# Exercise: screening films with (110) faces by ionisation energy

We look for a crystal with an ionisation energy of 5.69 eV, give or take 0.20 eV, among 15 films with (110) faces. The calculations use HSE06@PBE in GPAW and are done for one candidate at a time. Before these calculations, the structures were relaxed with a different method, r2SCAN. We start from known values. The band gap of each candidate has been calculated before, and the table shows the results.

```
candidate      crystal structure    film  band gap (eV)
Rb2SiF6(110)               Fm-3m   9.2 Å            8.6
GeSnSe2(110)              Cmc2_1  12.5 Å            1.6
CdHgS2(110)               Pmn2_1  14.6 Å            1.7
AgBr(110)              rock salt  14.0 Å            2.0
SrF2(110)               fluorite   4.1 Å            7.8
ZnO(110)                P4_2/mnm   5.9 Å            3.2
CsTlICl(110)                P4mm   6.8 Å            4.1
LaSO(110)                   Cmce   5.4 Å            3.2
Al4CO4(110)               Cmc2_1   9.6 Å            1.0
Li2S(110)           antifluorite  22.1 Å            4.4
Rb2ICl(110)               P4/mmm   8.8 Å            4.4
BeSe(110)            zinc blende  20.1 Å            3.2
Cs2SnCl6(110)              Fm-3m   3.7 Å            4.5
SiO2(110)                 rutile  11.9 Å            6.1
NaNO2(110)                  Imm2  15.2 Å            4.4
```

We can be guided by a trend seen before in films with (110) faces: those with a larger band gap mostly have a higher ionisation energy.

The first candidate is Al4CO4(110), and its ionisation energy comes out as 4.76 eV. The result is below the target. The next candidate should have a larger band gap, so we take AgBr(110) (2.0 eV) and obtain 6.47 eV. Drawing a straight line through the last two points, we expect the target near a band gap of 1.5 eV. The closest remaining candidate is GeSnSe2(110), at 1.6 eV, which yields 5.00 eV. We are below the target, so we move to CdHgS2(110), with a larger band gap of 1.7 eV. Its result is 6.34 eV. After four runs, the search ends without finding the crystal. The rule we followed and the values already computed point to a band gap somewhere between 1.6 eV and 1.7 eV. None of the remaining candidates lies in that window. Of all the results, that of CdHgS2(110) came closest, at 6.34 eV.